Finding a crystal with a given mean nearest-neighbour distance among crystals of space group Amm2 that contain sulfur

Among 11 crystals of space group Amm2 that contain sulfur, we look for one whose mean nearest-neighbour distance equals 2.390 Å to within 0.010 Å. The mean nearest-neighbour distance is calculated with MACE-MPA-0+D3(BJ) in MACE, one candidate after another. The table below lists the mean atomic mass of every candidate, which is known in advance.

\begin{tabular}{lr}
\hline
candidate & mean atomic mass (u) \\
\hline
Zn4Se3S & 66.3 \\
Zn3HgSe2S2 & 77.3 \\
Zr2HfTiS8 & 55.4 \\
Mg2Zn2SeS3 & 44.3 \\
Zn2Cd2Te2SeS & 90.2 \\
Zn4SeS3 & 54.6 \\
Zr3HfS8 & 59.1 \\
ZrTi3S6O2 & 38.3 \\
ZrTi3S5O3 & 36.9 \\
MgZn3SeS3 & 49.4 \\
Mg3ZnSeS3 & 39.2 \\
\hline
\end{tabular}

Within crystals of space group Amm2 that contain sulfur, earlier results show that a larger mean nearest-neighbour distance is mostly found together with a higher mean atomic mass, and we let this guide the choice.

The search opens with ZrTi3S6O2, whose calculated mean nearest-neighbour distance is 2.166 Å.

As the last result is too low, we pick Zn4Se3S, whose mean atomic mass of 66.3 u is higher, and find 2.395 Å.

That falls within the tolerance, so the search ends here with this crystal after two runs.